**Locating a wanted transverse speed of sound among crystals of space group Pmm2**

Here the question is which of 10 crystals of space group Pmm2 reaches a transverse speed of sound of 1.774 km/s, within 0.090 km/s. We answer it by calculating one candidate after another with SevenNet-0 in SevenNet. Earlier calculations give the volume per atom of each candidate, as the table below lists.

```
candidate    volume per atom (Å³)
TiMoN2                       10.0
CaMgAsBr                     32.9
Co3Cu3Sn2                    13.5
ZrHf3Se8                     23.6
ZrMoN2                       11.2
Fe2CoNi                      11.4
HfMoN2                       10.9
Fe2Ni2AuPt3                  13.8
WMoSiN                       13.2
K2In2TeSO2                   27.5
```

Earlier results for crystals of space group Pmm2 show that those with a larger volume per atom mostly have a lower transverse speed of sound, and this guides the choice of the next candidate.

A calculation for HfMoN2, the first candidate, yields 3.115 km/s. Too high, so we pick a crystal with a larger volume per atom. The choice is ZrHf3Se8, at 23.6 Å³, which gives 1.525 km/s. That is too low, so the next candidate has a smaller volume per atom: Fe2Ni2AuPt3, at 13.8 Å³. It gives 1.845 km/s. This crystal fits the target of 1.774 km/s, and the search concludes after three runs in total.